The aim here is to find the biaxial strain in the (0001) plane at which W2C (P-31m) has a density of 17.09 g/cm³, give or take 0.04 g/cm³. Each run uses PET-OMAD-S in UPET. Runs can be done only at -1.5, 0, +1.5 and +3 %, and at no other settings.

Run one is at 0 % and comes out at 17.01 g/cm³.

The current value is too low. It is known that stretching a crystal usually lowers its density, so -1.5 % is the sensible next setting. It gives 17.19 g/cm³.

This one has no exact answer. -1.5 % and 0 % sit next to each other and their results enclose 17.09 g/cm³, but both are outside the tolerance. 0 % gives the closest value, 17.01 g/cm³. Drawing a straight line between the two results, the target would be reached at around -0.7 %.